Find the share of Sn replaced by Si at which SnC (zinc blende) has a mean nearest-neighbour distance of 1.90 Å, within 0.02 Å. The runs use PET-MAD-S 1.6 in UPET 0.3.1. The available settings are limited to 0, 25, 50, 75 and 100 %.

The first run, at 50 %, gives 1.99 Å. The value is above the target, but one point gives no direction. A second run at 75 % gives 1.95 Å. Still short of the target in the right direction, we move further to 100 %. It yields 1.89 Å. This matches 1.90 Å within the tolerance, which ends the search.